**HfPtSe2S2 (single layer): finding the biaxial strain in its plane for a given band gap**

Find the biaxial strain in its plane that brings the band gap of HfPtSe2S2 (single layer) to 1.004 eV within 0.008 eV. Calculations use SCAN in VASP. Restrict the search to 0, +0.8, +1.6 and +3.2 %, since these are the only settings at which runs can be carried out.

We start at 0 % and obtain 0.912 eV. Since the first run was already at an end of the range and came out too low, all remaining settings lie on one side. +1.6 % is next and gives 1.001 eV. This is within the tolerance of the target, so the search ends here.